For LiI (wurtzite), we search for the biaxial strain in the (0001) plane that gives a mean nearest-neighbour distance of 2.763 Å, within 0.001 Å. Each run uses PBEsol in SIESTA 5.4.2. Only -2.25, -1.5, -0.75 and 0 % are available as settings for the runs.

Starting at -2.25 %, we obtain 2.750 Å. So far the result is too low. We know that stretching a crystal usually moves its atoms apart, so the next run uses -1.5 % and gives 2.757 Å. A straight line through the last two runs reaches the target at about -0.86 %. The nearest available setting is -0.75 %, which gives 2.763 Å. That is close enough to the target of 2.763 Å, and the search ends.